Calculations with MACE-MPA-0 in MACE 0.3.16 were made to find at which biaxial strain in the (100) plane the mean nearest-neighbour distance of AgInTe2 (I-42d) would come to 2.823 Å, with a tolerance of 0.001 Å. Calculations could be performed at -2.4, -1.6, -0.8 and 0 %, and at these settings alone.

The search began at 0 %, where the value came out at 2.827 Å. So far the result had been too high. It is known that stretching a crystal usually moves its atoms apart. The search therefore moved to -0.8 %, and this gave 2.823 Å. This result met the target of 2.823 Å within the tolerance, which ended the search after two runs.